We searched for the biaxial strain in the (001) plane that brings the volume per atom of Al2SbAs (P-4m2) to 25.4 Å³ within 0.1 Å³, using PBEsol in Quantum ESPRESSO 7.5. We can run at -2, -1, 0, +1 and +2 % and at no other setting.

The run at 0 % comes first and gives 25.9 Å³.

With the value too high and given that stretching a crystal usually gives it more volume, the search continues at -1 %: 25.6 Å³.

A straight line through the last two runs reaches the target near -1.7 %. The nearest available setting, -2 %, gives 25.4 Å³.

The target, 25.4 Å³, is met within tolerance, and the search ends.